# ZrO2 (P4_2/nmc): density as controlled by strain along [110] under uniaxial stress

Using PBEsol in VASP, the strain along [110] under uniaxial stress was adjusted from run to run to bring the density of ZrO2 (P4_2/nmc) to 6.05 g/cm³, within 0.01 g/cm³. The available settings are limited to 0, +1.2, +2.4 and +3.6 %.

Starting at 0 %, the value obtained is 6.15 g/cm³. The current value is too high, and stretching a crystal usually lowers its density. The search therefore continued with +1.2 %, which produced 6.10 g/cm³.

A straight line through the last two runs reaches the target at about +2.4 %. The nearest available setting is +2.4 %, which gives 6.05 g/cm³. This is within the tolerance of the target, so the search ends here.